Which of 10 point defects in crystals that contain scandium has a defect formation energy of -4.4 eV, within 0.4 eV? To find out, I calculated the defect formation energy for one candidate at a time. I used PBEsol in VASP. Earlier calculations provide the outward shift of the neighbours of all candidates. These values are listed below.

```
candidate,crystal structure,defect,mean outward shift of neighbours (Å)
Sc3InN4,Cmmm,"N vacancy (next to 2 In and 4 Sc), cell of 31 atoms",0.0
Sc2AlIn2N5,Imm2,"Sc-on-In antisite (site 2 of 2), cell of 30 atoms",-0.1
RbMg4ScAs4,P2/m,"Sc-on-Mg antisite (7-fold site), cell of 30 atoms",0.0
Sc3In2N5,R-3m,"Sc-on-In antisite, cell of 30 atoms",-0.1
YSc3InN5,Cm,"N vacancy (next to 2 In and 4 Sc), cell of 29 atoms",0.1
YSc2N3,P2/m,"N vacancy (site 3 of 4), cell of 23 atoms",0.1
ScAl2InO6,R3,"Al vacancy (site 1 of 2), cell of 39 atoms",0.2
Sc2InN3,C2/m,"In vacancy, cell of 35 atoms",0.1
ScAl3O6,P-3m1,"Sc-on-Al antisite (5-fold site), cell of 40 atoms",0.1
Sc2Sb2Te3Se3,–,"Te-on-Sb antisite (6-fold site), sheet, cell of 20 atoms",0.1
```

Earlier results for point defects in crystals that contain scandium show a trend. Those with a larger outward shift of the neighbours mostly have a higher defect formation energy. We use this to guide the choice.

The first crystal to be calculated is the N vacancy in YSc2N3. It gives 3.5 eV. Since the value is too high, the search moves to a smaller outward shift of the neighbours. The next candidate is the Sc-on-In antisite in Sc3In2N5, with -0.1 Å. It gives -4.4 eV. The result lies within the tolerance. This crystal is the answer, found after two runs.